### Maximum zone-centre phonon frequency without LO shift across a set of crystals that contain gallium

We search 11 crystals that contain gallium for a maximum zone-centre phonon frequency without LO shift of 233 cm⁻¹, within 10 cm⁻¹, calculating one candidate at a time with PBEsol in VASP 6.6.1. Earlier calculations give the mean nearest-neighbour distance for every candidate, as shown in the following table.

| candidate | mean nearest-neighbour distance (Å) |
|---|---|
| Sc3GaO (Pm-3m) | 2.332 |
| Ga2In2SbAs3 (Cm) | 2.531 |
| ScAlGa2O6 (R3) | 1.922 |
| Al2Ga3Sb4As (Cm) | 2.578 |
| Sc2ZnGa (Heusler) | 2.859 |
| TiGa3 (I4/mmm) | 2.649 |
| Ga2Sb2AsP3 (Pm) | 2.410 |
| Ga3Ag2 (P-3m1) | 2.635 |
| CaGa2 (cubic Laves) | 2.925 |
| AlGaCdSe4 (I-4) | 2.444 |
| SrAl2Ga2 (P-3m1) | 2.717 |

Since earlier results for crystals that contain gallium mostly pair a larger mean nearest-neighbour distance with a lower maximum zone-centre phonon frequency without LO shift, the candidates are chosen accordingly.

The search begins with ScAlGa2O6. Its maximum zone-centre phonon frequency without LO shift is 675 cm⁻¹. The value is too high, so we turn to TiGa3, whose mean nearest-neighbour distance is larger at 2.649 Å. Its result is 277 cm⁻¹. From a straight line through the two latest results, the target corresponds to a mean nearest-neighbour distance of roughly 2.729 Å. Among the remaining crystals, SrAl2Ga2 (2.717 Å) is closest. Its result is 260 cm⁻¹. A straight line through the last two results puts the target at a mean nearest-neighbour distance of about 2.825 Å. Of the remaining candidates, Sc2ZnGa comes nearest (2.859 Å) and gives 236 cm⁻¹. This result lies within the tolerance, so this crystal is the one looked for.